Among 12 crystals of space group R3m that contain nitrogen, I searched for one whose density equals 9.187 g/cm³ to within 0.300 g/cm³, using PET-OMAD-S calculations in UPET, one candidate at a time.

The table below gives the known mean atomic mass for every candidate.

```
candidate   mean atomic mass (u)
WMoN                        97.9
In2B3N5                     33.2
ZrHf2N4                     72.0
ZrTi4Nb3N8                  42.1
Ti3VC2N2                    30.8
Hf3VC2N2                    79.8
NbVCN                       42.5
GaInAsN                     68.4
Zr3VC2N2                    47.1
Ga8SbP5N2                   53.9
In8As4PN3                   80.7
Ga4InAs2N3                  58.6
```

For crystals of space group R3m that contain nitrogen, earlier calculations show that the density mostly rises with the mean atomic mass: a higher mean atomic mass usually comes with a higher density. This guided my choice.

The first candidate is Zr3VC2N2, whose density comes out as 6.911 g/cm³. Because this is too low, I picked GaInAsN next, with a higher mean atomic mass (68.4 u). The calculation yields 6.066 g/cm³. This does not follow the rule of thumb: GaInAsN lies further from the target. The mean atomic mass alone therefore does not decide the result, and I continued. To raise the result, I turned to WMoN, which has a higher mean atomic mass of 97.9 u. Its result is 13.842 g/cm³. A linear estimate from the last two points gives a mean atomic mass of about 80.2 u, so I chose Hf3VC2N2, whose mean atomic mass of 79.8 u is the nearest among the remaining candidates. This gives 12.011 g/cm³. To bring the result down, I turned to ZrHf2N4, which has a lower mean atomic mass of 72.0 u. Its result is 9.159 g/cm³. That is within the tolerance of the target, and I stopped the search at this crystal.